The birefringence of Sr2MgWO6 (I4/m) depends on the biaxial strain in the (001) plane. The aim is a value of 0.0191, within 0.0004. The runs use r2SCAN in the unnamed plane-wave code. Calculations are available only at -3, -2, -1 and 0 %.

A first calculation at 0 % yields 0.0109. A value that is too low came from the first run. That run used a setting at the end of the range. The remaining candidates all lie on one side. −2 % comes next. The result is 0.0166. A linear estimate from the last two runs puts the target near −2.9 %. The closest setting that can be used is −3 %. The run there gives 0.0190. The tolerance is met. The search took three runs in total.

All runs are collected in the following table. They appear in the order in which they were carried out.

```
strain (%),"birefringence, extraordinary less ordinary index"
0,0.0109
-2,0.0166
-3,0.0190
```